Candidates among crystals of three elements for a required band gap

Among 13 crystals of three elements, a crystal with a band gap of 4.94 eV (tolerance 0.10 eV) is sought. Candidates are calculated one after the other with PBEsol using GPAW with local orbitals. Structural relaxation was carried out in advance with PBE. Each candidate is listed with its mean atomic mass, which is known beforehand.

```json
[
  {"candidate": "Pb2SeS (P4/mmm)", "mean atomic mass (u)": 131.4},
  {"candidate": "ZrSnSe4 (Imma)", "mean atomic mass (u)": 87.6},
  {"candidate": "InTlTe2 (I4/mcm)", "mean atomic mass (u)": 143.6},
  {"candidate": "Ti2GeO6 (C222)", "mean atomic mass (u)": 29.4},
  {"candidate": "GaAuTe2 (P4/nmm)", "mean atomic mass (u)": 130.5},
  {"candidate": "Ta2CN (Pmmm)", "mean atomic mass (u)": 97.0},
  {"candidate": "SrBeS4 (P2_1/c)", "mean atomic mass (u)": 37.5},
  {"candidate": "Pt2SiGe (Pmn2_1)", "mean atomic mass (u)": 122.7},
  {"candidate": "Au2GeP2 (Cmcm)", "mean atomic mass (u)": 105.7},
  {"candidate": "HfTiO4 (I-4m2)", "mean atomic mass (u)": 48.4},
  {"candidate": "BaBeS4 (P2_1/c)", "mean atomic mass (u)": 45.8},
  {"candidate": "CaMoO4 (I4_1/a)", "mean atomic mass (u)": 33.3},
  {"candidate": "Si2N2O (Cmc2_1)", "mean atomic mass (u)": 20.0}
]
```

The choice is guided by earlier results for crystals of three elements, in which the band gap is mostly smaller where the mean atomic mass is higher. For SrBeS4, the first candidate, a band gap of 0.74 eV is calculated. As the value lies below the target, Si2N2O is selected, having a lower mean atomic mass of 20.0 u. It gives 4.99 eV. This crystal is accordingly taken as the one that was looked for, and no further crystals are examined.